## Finding the pressure at which PtBi (NiAs type) reaches a target lattice parameter a

For PtBi (NiAs type), which pressure brings the lattice parameter a to 4.347 Å? We accept a result within 0.003 Å. Calculations are done with PBEsol, using VASP 6.6.1. Runs are possible only at 0, 1.5, 3 and 4.5 GPa.

The first run is at 0 GPa. It gives 4.366 Å. The value so far is too high. Since pressure usually shortens the lattice parameters, the next setting is 1.5 GPa. It gives 4.346 Å. The tolerance is met, and no further run is needed.